## A crystal with a given effective electron mass among crystals that contain aluminium

Task: find which of 12 crystals that contain aluminium has an effective electron mass of 0.62 mₑ within 0.02 mₑ, calculating the effective electron mass with WC in SIESTA for one candidate at a time. Known minimum direct gaps of the candidates, from earlier calculations:

| candidate | structure | minimum direct gap (eV) |
|---|---|---|
| LaScAl2O6 | Imm2 | 3.7 |
| ScAlIn2O6 | C2/m | 1.5 |
| Al5Sb4As | R3m | 0.4 |
| LaAlO3 | cubic perovskite | 3.5 |
| Al2SiGeO7 | Cm | 3.4 |
| AlF3 | ReO3 type | 8.3 |
| Al6AsP5 | C222 | 1.4 |
| Sc2AlInO6 | R3 | 3.7 |
| AlGa6As3P4 | R3m | 1.0 |
| AlInO3 | R-3 | 2.6 |
| ScAlGa2O6 | R3 | 3.9 |
| AlGa2As2P | P3m1 | 1.0 |

Earlier results for crystals that contain aluminium show that those with a larger minimum direct gap mostly have a larger effective electron mass. This guides the choice.

The first run, for Al5Sb4As, gives 0.11 mₑ.

Too low, hence Al2SiGeO7, with minimum direct gap 3.4 eV, which is larger. It gives 0.46 mₑ.

Linear estimate from the last two results: minimum direct gap about 4.8 eV. Closest remaining: ScAlGa2O6 at 3.9 eV, result 0.37 mₑ.

Against the rule of thumb, ScAlGa2O6 lands further from the target. Minimum direct gap alone does not decide, and the search goes on. Since the value was too low, the next candidate needed a larger minimum direct gap. AlF3, at 8.3 eV, was run and gave 0.61 mₑ.

This matches 0.62 mₑ within the tolerance, so this crystal is the one looked for.